The longitudinal speed of sound of crystals of three elements: looking for a match

Here we ask which of 11 crystals of three elements comes within 0.1 km/s of a longitudinal speed of sound of 6.9 km/s. Calculations with MACE-MPA-0 in MACE are run for one candidate after another. The table below gives the mean nearest-neighbour distance for each candidate, taken from earlier calculations.

| candidate | structure | mean nearest-neighbour distance (Å) |
|---|---|---|
| TaVSi2 | R-3m | 2.4346 |
| ZnFe6Ge | P2/m | 2.4856 |
| ZrMoN2 | R-3m | 2.2365 |
| Zr3Si3N8 | C2 | 1.8128 |
| HfTaSi2 | Pmmm | 2.6477 |
| NbCo6Mo | P4/mmm | 2.5514 |
| Ti3NbC4 | R-3m | 2.1829 |
| MgZn5Se6 | P3m1 | 2.4981 |
| Co8PdRu | P2/c | 2.4690 |
| Sc3InC | Pm-3m | 2.4585 |
| GaFe2B2 | Cmmm | 2.0027 |

When choosing among crystals of three elements, it helps that a larger mean nearest-neighbour distance has mostly gone with a lower longitudinal speed of sound in earlier results for such crystals. We let this guide the search.

Starting with Co8PdRu, we find a longitudinal speed of sound of 5.8 km/s.

The result is below the target. We therefore move to a smaller mean nearest-neighbour distance and try ZrMoN2 (2.2365 Å), which gives 6.3 km/s.

From a straight line through the previous two results, the target should sit at a mean nearest-neighbour distance near 1.9575 Å. The best match left is GaFe2B2, whose mean nearest-neighbour distance is 2.0027 Å, and it gives 6.5 km/s.

We are too low, which points to a crystal with a smaller mean nearest-neighbour distance. With 1.8128 Å, Zr3Si3N8 fits, and it gives 6.9 km/s.

With that, this crystal meets the target of 6.9 km/s, and no further candidates need checking.